Among 9 crystals that contain silver, a crystal is sought with a bulk modulus of 175.35 GPa, within a tolerance of 3.00 GPa. The bulk modulus of each candidate is calculated in turn with PBEsol, using the unnamed code.

Previous calculations supply the following values of the formation energy for the candidates.

| candidate | formation energy (eV/atom) |
|---|---|
| TiAl5AgMo (P4/mmm) | -0.24 |
| Ba2Ag2BiAs (P-3m1) | -0.71 |
| AlCo2Ag (P4/mmm) | 0.05 |
| GaCuAg (P3m1) | 0.02 |
| Al2CuAg (P-6m2) | -0.10 |
| Sc2CuAgS4 (I-42m) | -1.15 |
| In2Ni3Ag (P6/mmm) | 0.04 |
| AlCu2Ag (P-3m1) | -0.02 |
| KAg2Cl3 (Immm) | -0.92 |

The choice is guided by a trend in earlier results for crystals that contain silver: those with a higher formation energy mostly show a higher bulk modulus.

The search begins with Ba2Ag2BiAs, whose bulk modulus is calculated to be 45.06 GPa. To raise the result, the search moves to a higher formation energy, selecting In2Ni3Ag (0.04 eV/atom). The value obtained is 119.17 GPa. The result lies below the target. A candidate with a higher formation energy is therefore selected, namely AlCo2Ag, at 0.05 eV/atom, and its calculation yields 173.43 GPa. The result matches the target of 175.35 GPa, so this crystal is the one sought.